Finding the share of Ge replaced by Si at which Ge5Sn3 (R3) reaches a target density

For Ge5Sn3 (R3), a density of 5.7 g/cm³ is wanted, within 0.1 g/cm³. The share of Ge replaced by Si that gives it is found from r2SCAN calculations in GPAW. Runs are possible only at 0, 20, 60, 80 and 100 %.

At 0 %, a first value of 6.0 g/cm³ is obtained.

Too high a value was returned by the first run. That run had been made at an extreme setting. For this reason the remaining candidates all lie on one side, and 20 % is taken next. The result is 5.7 g/cm³.

The result is close enough to 5.7 g/cm³, and the search is complete.